Target: a density of 4.059 g/cm³ for Si7Ge3C4 (Imm2), within 0.010 g/cm³. Setting: biaxial strain in the (001) plane. Method: PBEsol in VASP. Calculations are available only at -3, -1.5, 0, +1.5 and +3 %.

The first run, at 0 %, gives 3.904 g/cm³.

The current result is too low. It is known that stretching a crystal usually lowers its density. The search therefore moves to -1.5 %, which gives 3.975 g/cm³.

Drawing a straight line through the last two results points to about -3.3 %. At the nearest setting, -3 %, the result is 4.056 g/cm³.

This is within the tolerance of the target, so the search stops.

Below, the runs appear in the order in which they were carried out.

```
strain (%),density (g/cm³)
0,3.904
-1.5,3.975
-3,4.056
```